# The lattice parameter a of crystals of space group Pm-3n and a search for a chosen value

Among 13 crystals of space group Pm-3n, I searched for the one whose lattice parameter a is 5.106 Å, with a tolerance of 0.020 Å. I calculated the lattice parameter a for each candidate in turn using LDA in VASP 6.6.1.

Since the mean atomic mass was already available for all candidates, I collected it in this table.

| candidate | mean atomic mass (u) |
|---|---|
| MgO | 20.2 |
| V3Pd | 64.8 |
| Mo3Ge | 90.1 |
| Mo3Si | 79.0 |
| V3Pt | 87.0 |
| AlW3 | 144.6 |
| Mo3Sn | 101.6 |
| V3Co | 52.9 |
| GaMo3 | 89.4 |
| V3Ir | 86.3 |
| V3Ni | 52.9 |
| Nb3Ir | 117.7 |
| V3Ge | 56.4 |

Earlier results for crystals of space group Pm-3n show that those with a higher mean atomic mass mostly have a larger lattice parameter a. I used this to guide my choice. The first candidate I calculated was V3Ni, and its lattice parameter a came out as 4.570 Å. Since the result was below the target, I moved to a higher mean atomic mass and tried Nb3Ir (117.7 u), which gave 5.106 Å. I took this crystal as the answer, having made two runs.